Target: strain normal to the plane of ScInN2 (C2/m) equal to 0.8 % within 0.1 %, varying biaxial strain in the (001) plane. Method LDA, code SIESTA. The setting can only take the values -1, -0.5, +0.5 and +1 %.

The initial calculation at +0.5 % gives −0.4 %. The value so far is too low. Since a crystal that is stretched in a plane usually gets thinner across it, the next setting to try is −0.5 %, which gives 0.4 %.

The last two runs, joined by a straight line, reach the target at roughly −1.00 %. At −1 %, the nearest possible setting, the result is 0.8 %. That meets the target: −1 % gives 0.8 %, after three runs.